## Finding the strain along [111] under uniaxial stress that gives Si (diamond) the wanted volume per atom

For Si (diamond), we search for the strain along [111] under uniaxial stress that gives a volume per atom of 20.53 Å³, within 0.02 Å³. Each run uses PET-OMat-S in UPET. The workflow accepts only -0.75, 0, +0.75 and +1.5 % as settings, so the answer has to come from this list.

We begin with 0 %, which gives 20.42 Å³.

With the value too low, we turn to +1.5 %, because stretching a crystal usually gives it more volume. This run gives 20.62 Å³.

Fitting a straight line to the last two runs puts the target near +0.82 %. We take +0.75 %, the closest setting, which yields 20.52 Å³.

With this result inside the tolerance, the search is complete.